This section searches 12 crystals of space group Pmm2 for a crystal with a density of states near the Fermi level of 1.172 states/eV per atom, allowing a deviation of 0.020 states/eV per atom. Calculations with PBEsol in ABINIT are carried out for one candidate after another.

The following table gives the known mean atomic mass of every candidate.

\begin{tabular}{lr}
\hline
candidate & mean atomic mass (u) \\
\hline
GaBiAsP & 96.15 \\
GaC2N & 26.94 \\
LaZrHf2 & 146.78 \\
AlBSbN & 43.39 \\
KGaSO & 39.22 \\
K2In2TeSO2 & 62.44 \\
AlC2N & 16.25 \\
MgVPBr & 46.53 \\
Ti3WSi4 & 54.97 \\
KGaSeO & 50.95 \\
KGaTeO & 63.10 \\
TaW2MoC4 & 86.58 \\
\hline
\end{tabular}

Among crystals of space group Pmm2, a higher mean atomic mass has mostly gone with a higher density of states near the Fermi level in earlier results, and the search makes use of this.

The first calculation is made for KGaSeO and yields 0.209 states/eV per atom.

The result lies below the target, so the search turns to LaZrHf2, whose mean atomic mass of 146.78 u is higher. Its calculated value is 1.184 states/eV per atom.

Since this result is within the tolerance of the target value, the search among the candidates is complete.